Search over strain along [010] under uniaxial stress for a target transverse strain of Fe4Co (Fmmm)

The question addressed was at what strain along [010] under uniaxial stress the transverse strain of Fe4Co (Fmmm) would be -0.539 %, with a tolerance of 0.060 %. It was answered by a series of PBE calculations in VASP. No settings other than -2, -1, +1 and +2 % could be used for the runs.

At +1 %, the initial calculation yielded -0.265 %.

The current value was too high, and because a crystal that is stretched in one direction usually shrinks across it, the search turned to the side this implied. At +2 % the result was -0.516 %. This met the target of -0.539 % within the tolerance, and no further runs were made.